We want the biaxial strain in the (0001) plane at which the density of MgZnO2 (P3m1) reaches 4.306 g/cm³, within 0.004 g/cm³, and we find it with LDA calculations in CP2K 2026.2. The runs are limited to -1.5, -0.75, 0, +0.75 and +1.5 %, and nothing in between.

The first run, at -0.75 %, gives 4.374 g/cm³. Right now we are too high. Here the physics helps: stretching a crystal usually lowers its density. That points us to 0 %, which gives 4.343 g/cm³.

A straight line through our last two results says about +0.90 %. We pick +0.75 %, the setting nearest to it, and get 4.317 g/cm³. That step goes the right way but not far enough, so we push on to +1.5 %, which gives 4.306 g/cm³. This one lands close enough to 4.306 g/cm³, inside the tolerance, and the search ends.